Worked example: searching crystals of space group P4/mmm for a given density of states near the Fermi level

The task is to find, among 10 crystals of space group P4/mmm, a crystal whose density of states near the Fermi level is 0.452 states/eV per atom within 0.004 states/eV per atom. Each candidate is computed in turn with r2SCAN+rVV10 in VASP.

The mean nearest-neighbour distance of each candidate is known from earlier calculations and is listed in the table below.

```
candidate  mean nearest-neighbour distance (Å)
BaAl2PbO6                                 2.03
InAgO                                     2.27
MnGa                                      2.66
HfTaSi2                                   2.60
ZrTaSi2                                   2.61
TiTaSi2                                   2.55
SnPb                                      3.09
KScRu2O6                                  2.06
InNiAu2                                   2.84
RuW                                       2.74
```

Here we rely on earlier results for crystals of space group P4/mmm, in which a larger mean nearest-neighbour distance mostly goes together with a higher density of states near the Fermi level. We begin with InNiAu2 and obtain 0.527 states/eV per atom. Too high, then. Next is RuW, whose mean nearest-neighbour distance of 2.74 Å is smaller, and it yields 0.918 states/eV per atom. Contrary to expectation, RuW takes us further from the target, a sign that mean nearest-neighbour distance is not all that counts. We continue searching. To bring the result down, the search picks a crystal with a smaller mean nearest-neighbour distance: BaAl2PbO6 (2.03 Å). It gives 0.455 states/eV per atom. Since this crystal meets the target, the search is complete after three runs.